Crystals that contain tellurium: selection by volume per atom

Among 13 crystals that contain tellurium, a crystal is sought whose volume per atom is 31.68 Å³, within 0.60 Å³. Each candidate is calculated in turn with r2SCAN+rVV10, using the unnamed plane-wave code. The mean atomic mass is already known for each candidate and is listed below.

| candidate | structure | mean atomic mass (u) |
|---|---|---|
| Mo2TeSeS2 | P3m1 | 77.1 |
| Pb2Bi2Te5 | P-3m1 | 163.4 |
| Hg4Te2SeS | P4/mmm | 146.1 |
| HgPbTe2 | P3m1 | 165.7 |
| GeBi2Te4 | R-3m | 143.0 |
| GeSb4Te7 | P-3m1 | 121.1 |
| Cd3Hg2Te5 | R3m | 137.6 |
| ZrTe5 | Cmcm | 121.5 |
| Ge2Sn2TeSe2S | Pm | 87.5 |
| HfPdTe4 | P2/m | 132.6 |
| Ga8Te2Se3S3 | P3m1 | 71.6 |
| Cd4HgTe5 | I-4 | 128.8 |
| WMoTeS3 | P2_1/m | 83.9 |

Previous calculations on crystals that contain tellurium show a tendency for the volume per atom to be larger when the mean atomic mass is higher, and this informs the selection.

Starting with WMoTeS3, the result is 20.18 Å³. The result falls short of the target, so the search turns to a higher mean atomic mass. With GeBi2Te4, whose mean atomic mass is 143.0 u, the value is 32.50 Å³. A straight line through the last two results puts the target at a mean atomic mass of about 139.1 u. Of the candidates left, Cd3Hg2Te5 comes nearest (137.6 u), and it gives 34.66 Å³. Contrary to expectation, the result for Cd3Hg2Te5 moved away from the target. This shows that the mean atomic mass alone is not decisive. The search proceeds. As the value is above the target, GeSb4Te7 is tried next, having a lower mean atomic mass (121.1 u). It yields 31.67 Å³. This lies within the tolerance of the target, and the crystal is the one looked for. The search ends after four runs.